Which of these 10 crystals that contain copper has a formation energy of −0.320 eV/atom, within 0.080 eV/atom? We calculate the formation energy for one candidate at a time, using r2SCAN+rVV10 in the unnamed code.

The table below lists the mean atomic mass of each candidate, which we already know.

```
candidate           mean atomic mass (u)
Cu2PbO2 (I4_1/amd)                 73.26
NiCu2Bi (Heusler)                  98.69
BaSrCu6O8 (Immm)                   45.89
ZnNiCu2 (P4/mmm)                   62.79
KY2CuS4 (Cmcm)                     51.09
NaY2CuS4 (Cmcm)                    49.07
InNi2Cu (P4/mmm)                   73.94
NiCuAgSn (Pmmm)                    87.20
In3Ni2Cu (Cmmm)                    87.57
Cu2GeSe2S (Cmc2_1)                 64.95
```

To choose well, we use what earlier results show for crystals that contain copper, namely that a higher mean atomic mass mostly comes with a higher formation energy.

We begin with NiCuAgSn, and the result is 0.053 eV/atom.

To bring the value down, we go to a crystal with a lower mean atomic mass: InNi2Cu, at 73.94 u. This gives −0.063 eV/atom.

That is too high, so next we try a crystal with a lower mean atomic mass: Cu2GeSe2S, whose mean atomic mass is 64.95 u. It gives −0.324 eV/atom.

So this is the crystal we were looking for, and the search stops here after three runs.